## Which share of Zn replaced by Mg gives ZnS (wurtzite) the wanted lattice parameter a

The target is a lattice parameter a of 3.8154 Å for ZnS (wurtzite), within 0.0100 Å, and the setting to find is the share of Zn replaced by Mg. The runs used PBEsol in GPAW. The available settings for runs are 0, 16.7, 50, 83.3 and 100 %, and no others.

Run one, at 83.3 %: 3.9844 Å.

Since the result is too high and a single run shows no direction, I ran 16.7 % next. It gives 3.8220 Å.

That is close enough to 3.8154 Å, so no further runs are needed.